Here is how I searched 13 crystals that contain scandium for a band gap of 0.65 eV, within 0.10 eV. The runs used PBE+U in VASP, one candidate at a time. Before these runs, the structures were relaxed with a different method, PBEsol. The mean atomic mass is already known for every candidate. Here it is:

```
candidate           mean atomic mass (u)
ScAl2Cu3O6 (C2/m)                   32.1
ScCd2AsO6 (P4/mmm)                  44.1
ScTlSe2 (R-3m)                     101.8
NaScZn4N4 (P2/m)                    38.5
ScVCd2O6 (P4/mmm)                   41.7
MgSc4CdSe8 (F-43m)                  67.7
MgSc4ZnSe8 (F-43m)                  64.4
CaMgSc4Se8 (F-43m)                  62.6
ScGa2Cu3O6 (C2/m)                   39.3
ScNbCd2O6 (P4/mmm)                  45.9
KScZr2O6 (I-42m)                    36.2
ScIn3O6 (R3)                        48.5
Sc2Si2O7 (C2/m)                     23.5
```

For crystals that contain scandium, earlier results show a clear trend. A higher mean atomic mass usually means a smaller band gap. So I picked candidates with that in mind.

I started with ScTlSe2, which gave 0.38 eV.

The value was too low, so the next candidate needed a lower mean atomic mass. MgSc4CdSe8 has 67.7 u. Its result was 0.70 eV.

That matches 0.65 eV within the tolerance. This is the one. It took two runs.